## Finding the biaxial strain in the (001) plane that gives LiC (Immm) a wanted minimum direct gap

Question: what biaxial strain in the (001) plane gives LiC (Immm) a minimum direct gap of 3.692 eV, within 0.020 eV? Runs at several settings with PBE in SIESTA 5.4.2 answer it. The calculations are limited to -2, -1, 0, +1 and +2 %, and no other settings are possible.

We start at 0 % and obtain 3.623 eV.

Too low. One run alone does not tell which way to move, so a second run follows at -1 %, giving 3.541 eV.

The linear estimate from the last two runs is about +0.8 %. The nearest setting that can be used is +1 %. It gives 3.705 eV.

The result falls within the tolerance. No further runs are needed.